The task: find the biaxial strain in the (001) plane at which Ba2ZrTiO6 (P4/mmm) has a volume per atom of 13.748 Å³, give or take 0.030 Å³. Each trial is a PBE calculation run in Quantum ESPRESSO. For this exercise, a calculation can be done at -2.25, -1.5, -0.75 and 0 %, but not in between or beyond these values.

The first run, at −2.25 %, gives 13.667 Å³. The current value is too low, and stretching a crystal usually gives it more volume. Both together point to −0.75 % as the next setting. Running it gives 13.943 Å³.

The last two runs define a straight line that meets the target at around −1.81 %. At −1.5 %, the closest setting, we get 13.804 Å³. The target of 13.748 Å³ lies between the results for −2.25 % and −1.5 %, which are neighbours among the available settings, but neither result is within the tolerance. The closest is −1.5 %, with 13.804 Å³. A straight line between the two results would reach the target at about −1.81 %.